The question here is at which biaxial strain in the (0001) plane the density of states near the Fermi level of TiAl (WC type) reaches 1.33 states/eV per atom, within 0.01 states/eV per atom, and calculations with PBE in VASP 6.6.1 are used to answer it. The calculations, however, can be carried out only at the settings 0, +1, +2 and +3 %, and the answer must therefore be sought among these values.

At 0 %, the starting point, the result is 1.28 states/eV per atom.

Since the first run used a boundary setting and fell short of the target, there was no choice about the direction in which to proceed. The following run, with +1 %, gave 1.33 states/eV per atom.

The value is within the tolerance, so the search stops at this point.